The question for this entry: which of 10 crystals of space group R3m has a minimum optical phonon frequency of 58.8 cm⁻¹, within 4.0 cm⁻¹? We calculate the minimum optical phonon frequency with PBEsol in Quantum ESPRESSO 7.5, one candidate at a time.

Earlier calculations give the bulk modulus for each candidate, as listed below.

\begin{tabular}{lr}
\hline
candidate & bulk modulus (GPa) \\
\hline
ScAlIn2N4 & 204 \\
AlBSbN & 116 \\
Zn2CdHgS4 & 68 \\
B2SbP & 129 \\
Al4SbAs2P & 69 \\
AlBPN & 171 \\
Al4As3P & 76 \\
Al3B2As3P2 & 92 \\
AlBAsN & 153 \\
GaBSbAs & 83 \\
\hline
\end{tabular}

For crystals of space group R3m, earlier results show a minimum optical phonon frequency that is mostly higher where the bulk modulus is higher. We let this guide which candidate to try.

For Zn2CdHgS4, the first candidate, the minimum optical phonon frequency is 25.9 cm⁻¹. Since we fell short, we look for a higher bulk modulus. Al3B2As3P2, at 92 GPa, gives 54.8 cm⁻¹. That meets the target of 58.8 cm⁻¹ within the tolerance, and the search stops here.